Calculations with PBE in Quantum ESPRESSO 7.5 are used to identify which of 11 films with (010) faces that contain oxygen has an electron affinity of 2.667 eV, within 0.080 eV. The candidates are treated one at a time. The following table lists the mean nearest-neighbour distance of the candidates, taken from earlier calculations.

| candidate | crystal structure | film | mean nearest-neighbour distance (Å) |
|---|---|---|---|
| HfO2(010) | Pca2_1 | 15.1 Å | 2.06 |
| Ba2PdO3(010) | Immm | 8.3 Å | 2.25 |
| HfSiO4(010) | Cmmm | 9.8 Å | 1.87 |
| Ta2O5(010) | Cmmm | 13.1 Å | 1.94 |
| MgV2O6(010) | C2/m | 3.5 Å | 1.73 |
| CaTi2O5(010) | Pmmn | 5.9 Å | 1.88 |
| TaGaO4(010) | Pmc2_1 | 15.0 Å | 1.95 |
| Y2O3(010) | Pbcn | 8.7 Å | 2.20 |
| NbVO5(010) | Cm | 7.5 Å | 1.74 |
| PbSO3(010) | P2_1/m | 8.1 Å | 1.75 |
| TaNbO5(010) | Cm | 3.9 Å | 1.86 |

Within films with (010) faces that contain oxygen, earlier results show a smaller electron affinity mostly accompanying a larger mean nearest-neighbour distance, which guides the selection.

The search begins with MgV2O6(010), which gives 4.913 eV. Since the value is too high, a candidate with a larger mean nearest-neighbour distance follows, namely Y2O3(010) with 2.20 Å. The calculation gives 2.623 eV. The search is complete, since this crystal meets the target, 2.667 eV.